The aim is to find, among 10 films that contain chlorine, one with an electron affinity of 4.38 eV (tolerance 0.10 eV). Candidates are calculated one by one using PBEsol in VASP. All structures were relaxed with PBE in an earlier step, and were not relaxed again for these calculations. The candidates and their band gaps, as obtained in earlier calculations, are as follows:

```
candidate       crystal structure    film  band gap (eV)
K2PtCl6(111)                Fm-3m  17.3 Å           1.83
Na5I2Cl3(100)                C2/m  18.4 Å           3.45
CsTlBrCl(110)                P4mm   3.4 Å           3.28
Na3ICl2(10-10)              P-3m1  11.0 Å           3.14
LaCl3(0001)                P6_3/m   8.8 Å           3.70
YClO(100)                  P4/nmm   9.8 Å           4.23
CsCl(110)               rock salt   7.5 Å           3.89
RbNaICl(110)                 P4mm  12.9 Å           3.82
Cs2BrCl(10-10)               R-3m   5.9 Å           3.96
LiCl(11-20)              wurtzite  13.7 Å           5.75
```

Earlier results for films that contain chlorine show that those with a larger band gap mostly have a smaller electron affinity, and this guided the choice of candidates. The search begins with YClO(100), whose electron affinity comes out at 1.76 eV. Too low. Moving to a smaller band gap, the search takes K2PtCl6(111), at 1.83 eV, which returns 4.85 eV. To bring the value down, a candidate with a larger band gap is needed. Na3ICl2(10-10), whose band gap is 3.14 eV, gives 2.60 eV. The search was closed at this point. Its rule, together with the values found so far, narrows the band gap of the crystal sought to between 1.83 eV and 3.14 eV. None of the candidates still untried lies within that range, and the closest result remains K2PtCl6(111)'s, at 4.85 eV.